Screening crystals that contain barium for a given formation energy

Which of the 14 crystals that contain barium has a formation energy of −1.7120 eV/atom, to within 0.0900 eV/atom? Calculations with PBEsol in VASP answer this, taking one candidate at a time. Known volume per atom of the candidates (earlier calculations):

```
candidate    structure  volume per atom (Å³)
BaZrHfPbO6        Pmm2                 14.35
Ba2CaWO6          I4/m                 14.60
BaSrTiNbO6        P4mm                 12.79
Ba2Hf2SiCl5       Immm                 25.34
Ba2VBiO6        P4/mmm                 14.60
BaTiB2O6           R-3                 11.98
BaMn2SnO6       P4/mmm                 11.31
Ba2Mn2Bi2O    P6_3/mmc                 27.79
BaSrZr2O6          R3m                 14.41
BaTiAl2O6          R32                 10.76
Ba2PdH6           Cmce                 13.82
BaCuO2            Cmcm                 16.36
BaSnCl2O2         P4mm                 19.65
Ba2ZrTe4        I4/mmm                 37.38
```

Rule from earlier results, limited to crystals that contain barium: a larger volume per atom mostly goes with a higher formation energy. This rule guides the choice.

BaMn2SnO6 is calculated first. Its formation energy is −1.8716 eV/atom. Since the value lies below the target, BaSrTiNbO6 is chosen for its larger volume per atom of 12.79 Å³. It yields −3.1310 eV/atom. The result for BaSrTiNbO6 runs counter to the expected trend and moves away from the target, which shows that more than the volume per atom is involved. Further candidates are calculated. Since the value lies below the target, Ba2Hf2SiCl5 is chosen for its larger volume per atom of 25.34 Å³. It yields −1.5741 eV/atom. Too high. Next: BaSnCl2O2, with a smaller volume per atom (19.65 Å³). Result: −1.6882 eV/atom. With this result the crystal matches the target of −1.7120 eV/atom within the tolerance, and the search stops.